Finding the biaxial strain in the (0001) plane at which TiCdN2 (R-3m) reaches a target band gap

We want a band gap of 0.853 eV for TiCdN2 (R-3m), within 0.007 eV. The setting to change is the biaxial strain in the (0001) plane. All runs are PBEsol calculations in Quantum ESPRESSO 7.5. The available settings are -0.8, 0, +0.8 and +1.6 %. Runs at any other setting are not possible.

We start at 0 %. The result is 0.799 eV.

We are below the target. To find the direction, we also run at +1.6 %. This gives 0.871 eV.

The target lies between the results at 0 % and +1.6 %. So we try +0.8 %, which lies between them. It gives 0.838 eV.

We end with the pair +0.8 % and +1.6 %. They are neighbours, and their results lie on either side of 0.853 eV. Neither is within the tolerance. The closer one is +0.8 %, at 0.838 eV. Along a straight line between the two results, the target would be reached at about +1.16 %.